Using PET-MAD-S 1.6 in UPET 0.3.1, we search for the biaxial strain in the (100) plane at which the mean nearest-neighbour distance of YSc4N5 (Immm) equals 2.2332 Å to within 0.0010 Å. We should keep in mind that runs are possible only at -3, -2, -1 and 0 %.

Our first run is made at 0 % and returns 2.2408 Å. To correct a value that is too high, we use the fact that stretching a crystal usually moves its atoms apart. It points to -1 % as the next setting, for which we find 2.2329 Å. This meets the target of 2.2332 Å within the tolerance, which brings the search to an end. By interpolation between the runs, we can place the exact value of 2.2332 Å at roughly -0.96 %.